### Which of the fluorine-doped crystals has the wanted substitution energy

This search covers 12 fluorine-doped crystals. The target is a substitution energy of 0.92 eV, within 0.06 eV, and each candidate gets its own PBE run in the unnamed plane-wave code. For each candidate, the distance to the site's neighbours is known from earlier calculations:

<table>
<tr><th>candidate</th><th>crystal structure</th><th>defect</th><th>mean distance to neighbours (Å)</th></tr>
<tr><td>ZrHfSi2O8</td><td>I-4</td><td>F-doped, cell of 24 atoms</td><td>1.7240</td></tr>
<tr><td>Ga2O3</td><td>C2/m</td><td>F-doped, cell of 30 atoms</td><td>2.0990</td></tr>
<tr><td>HfTaC2</td><td>R-3m</td><td>F-doped, cell of 28 atoms</td><td>2.4603</td></tr>
<tr><td>V2Cd2O7</td><td>C2/m</td><td>F-doped, cell of 33 atoms</td><td>1.9707</td></tr>
<tr><td>ZrHfTi2O8</td><td>Pmm2</td><td>F-doped, cell of 24 atoms</td><td>2.2475</td></tr>
<tr><td>Zr6CN3</td><td>R3</td><td>F-doped, cell of 30 atoms</td><td>2.4125</td></tr>
<tr><td>Zn2GeSnO6</td><td>R3</td><td>F-doped, cell of 40 atoms</td><td>2.2671</td></tr>
<tr><td>Ga3InO6</td><td>Cm</td><td>F-doped, cell of 30 atoms</td><td>2.1635</td></tr>
<tr><td>HfWCN</td><td>P3m1</td><td>F-doped, cell of 36 atoms</td><td>2.3557</td></tr>
<tr><td>Sc2O3</td><td>C2/m</td><td>F-doped, cell of 30 atoms</td><td>2.3117</td></tr>
<tr><td>Ba2TiSnO6</td><td>Pmm2</td><td>F-doped, cell of 40 atoms</td><td>2.2527</td></tr>
<tr><td>Ba2ZrNbO6</td><td>P4/mmm</td><td>F-doped, cell of 40 atoms</td><td>2.2370</td></tr>
</table>

Earlier results for fluorine-doped crystals show that a larger distance to the site's neighbours mostly goes with a lower substitution energy. This guides the choice.

First candidate: F-doped Zn2GeSnO6, with -0.09 eV. That falls short. A smaller distance to the site's neighbours should help, so we take F-doped Ga2O3 with 2.0990 Å. It yields 0.88 eV. That matches 0.92 eV. The search ends after two runs.